A crystal with a set effective hole mass among crystals that contain selenium

Which of 9 crystals that contain selenium has an effective hole mass of 0.174 mₑ, within 0.030 mₑ? Effective hole mass is calculated one candidate at a time with vdW-DF2 in SIESTA 5.4.2. Relaxation of the structures was done earlier, with PBE+D3(BJ).

The table gives the band gap of each candidate, taken from earlier calculations.

```json
[
  {"candidate": "Sn4Se5S3 (Cm)", "band gap (eV)": 0.609},
  {"candidate": "GaInSeS (Cm)", "band gap (eV)": 0.685},
  {"candidate": "AlIn3Se4 (P3m1)", "band gap (eV)": 0.707},
  {"candidate": "Al2GaIn9Se12 (P31m)", "band gap (eV)": 0.538},
  {"candidate": "AlGa2In9Se12 (P31m)", "band gap (eV)": 0.389},
  {"candidate": "In3Se2S (Cm)", "band gap (eV)": 0.374},
  {"candidate": "Mo2TeSe3 (Imm2)", "band gap (eV)": 0.719},
  {"candidate": "GaInSe2 (Cm)", "band gap (eV)": 0.374},
  {"candidate": "MoSeS (Cm)", "band gap (eV)": 0.703}
]
```

Earlier results for crystals that contain selenium show that those with a larger band gap mostly have a larger effective hole mass. This guides the choice. Run 1 is AlGa2In9Se12, with effective hole mass at 0.128 mₑ. The result is too low, so Al2GaIn9Se12 follows, its band gap larger at 0.538 eV. Result 0.161 mₑ. This crystal meets the target of 0.174 mₑ within tolerance. Search ends.